A search among crystals of space group P-6m2 for a given elastic constant C12

Which of 11 crystals of space group P-6m2 reaches an elastic constant C12 of 181.92 GPa, within 7.00 GPa? Each candidate is calculated in turn with PET-OMat-S in UPET 0.3.1.

The volume per atom of each candidate, known from earlier calculations, is listed below.

```
candidate    volume per atom (Å³)
Ti7Nb2                      17.49
Ti4PdSi                     15.88
Na6GeTe                     29.59
Nb5MoN6                     10.78
Ca3Se2S                     25.68
NbMo2CN2                    10.55
WMoSb2                      20.11
NiIr5                       14.05
Mn2CoCuGeSn                 14.16
Ta2Nb3C5                    11.70
GaCu6Bi                     14.46
```

Among crystals of space group P-6m2, a larger volume per atom has mostly come with a lower elastic constant C12 in earlier results, which guides the selection.

The calculation for Ca3Se2S, taken first, yields 30.06 GPa. Since the result is too low, Ta2Nb3C5 is taken next, with its smaller volume per atom of 11.70 Å³. It gives 179.45 GPa. This is the crystal in question, and no further candidates need be examined.